The question is at which pressure the density of NaZnCO3F (P-6m2) reaches 3.601 g/cm³, to within 0.020 g/cm³. Calculations with VASP 6.6.1 at the vdW-DF-cx level are used to answer it. Calculations are, however, available only at 0, 2, 4 and 6 GPa, so the answer must be drawn from these settings alone.

At 0 GPa, the calculation yields 3.483 g/cm³. Because pressure raises the density, a value that is too low indicates which side of the range to explore. The next run, at 2 GPa, yields 3.565 g/cm³. The last step went in the right direction but not far enough, so the next run is at 4 GPa, further on. It gives 3.641 g/cm³. Between the neighbouring settings 2 GPa and 4 GPa the result passes through the target of 3.601 g/cm³, but neither setting brings it within the tolerance. The nearest result is that of 2 GPa, namely 3.565 g/cm³. Interpolating linearly, the target would be reached at approximately 2.9 GPa.